# A target mean nearest-neighbour distance among crystals that contain nitrogen

We ask which of 13 crystals that contain nitrogen has a mean nearest-neighbour distance of 2.1817 Å, within 0.0200 Å. We compute the mean nearest-neighbour distance for one candidate at a time with PET-OMAD-S in UPET. The table below lists the known mean atomic mass of each candidate.

| candidate | structure | mean atomic mass (u) |
|---|---|---|
| Sc3AlGaN5 | Cmcm | 30.2 |
| ScGaN2 | I4_1/amd | 35.7 |
| GaB2AsN2 | P3m1 | 32.4 |
| Hf2Ti2CN3 | R3m | 63.3 |
| YSc2BN4 | I-4m2 | 30.7 |
| ScGa4InN6 | Cm | 43.6 |
| WN | rock salt | 98.9 |
| Zr3Sn3N8 | R3 | 53.0 |
| ZrHf3Ti2N6 | C2/m | 67.2 |
| TiSnN2 | Ima2 | 48.6 |
| In4P3N | P-43m | 70.8 |
| GaAlN2 | Pmn2_1 | 31.2 |
| ScAlB2N4 | P3m1 | 18.7 |

In earlier results for crystals that contain nitrogen, a higher mean atomic mass usually accompanies a larger mean nearest-neighbour distance. Candidates are chosen with this in mind. We start with ScGa4InN6, which gives 1.9725 Å. This falls short of the target. The next candidate has a higher mean atomic mass. We choose ZrHf3Ti2N6, with 67.2 u, which yields 2.1676 Å. With this result inside the tolerance, the search identifies this crystal and stops.